Of 8 crystals of space group Pm-3m that contain oxygen, one with an elastic constant C12 of 57.9 GPa, within 0.6 GPa, is sought. Each candidate is calculated in turn with PBE in the unnamed code. For each candidate, the volume per atom is already available from earlier calculations:

| candidate | volume per atom (Å³) |
|---|---|
| BaEu3O4 | 17.703 |
| Eu3CdO4 | 16.002 |
| SrEu3O4 | 16.555 |
| Mg3SnO | 16.941 |
| Ca3SnO | 22.732 |
| Eu3CoO4 | 14.815 |
| SrCd3O4 | 14.526 |
| Ba3SrO4 | 20.710 |

Earlier results for crystals of space group Pm-3m that contain oxygen show that those with a larger volume per atom mostly have a lower elastic constant C12. This guides the choice among the candidates. For SrEu3O4, the first candidate, the elastic constant C12 is 45.0 GPa. Since the last result is too low, the next candidate has a smaller volume per atom: SrCd3O4, at 14.526 Å³, giving 75.5 GPa. The last two results, joined by a straight line, place the target near a volume per atom of 15.697 Å³. Eu3CdO4, with 16.002 Å³, comes nearest and gives 57.7 GPa. This meets the target of 57.9 GPa, so the search ends with this crystal.